**Locating a prescribed maximum zone-centre phonon frequency without LO shift within a set of crystals that contain tellurium**

We seek a crystal with a maximum zone-centre phonon frequency without LO shift of 257 cm⁻¹, within 8 cm⁻¹, among 12 crystals that contain tellurium. Each candidate is calculated in turn with Stillinger-Weber, using LAMMPS. The mean atomic mass is already known for every candidate. The table below lists it.

```
candidate	mean atomic mass (u)
Cd2Hg3Te4Se (Imm2)	141.6
ZnHgTeS (P-4m2)	106.4
ZnTe (wurtzite)	96.5
Cd2Hg2Te3Se (R3m)	136.0
Zn2TeSe (P3m1)	84.3
Cd6TeSe5 (Cm)	99.7
Hg5TeS4 (I-4m2)	125.9
ZnHg3Te4 (Cm)	147.2
Hg4TeSeS2 (Cm)	134.1
Zn10TeSe8S (Cm)	72.3
CdHg5Te6 (P31m)	156.7
Zn2Hg2Te3Se (Pm)	124.2
```

For crystals that contain tellurium, the maximum zone-centre phonon frequency without LO shift has mostly decreased as the mean atomic mass increased in earlier results. The choice of the next candidate follows this pattern.

The calculation begins with Zn10TeSe8S and yields 426 cm⁻¹.

The result is above the target. Moving to a higher mean atomic mass leads to Hg4TeSeS2, whose mean atomic mass is 134.1 u. The calculation gives 334 cm⁻¹.

Since the result is too high, a candidate with a higher mean atomic mass is chosen. ZnHg3Te4 has a mean atomic mass of 147.2 u and gives 254 cm⁻¹.

It meets the target of 257 cm⁻¹ within the tolerance. The search ends after three runs.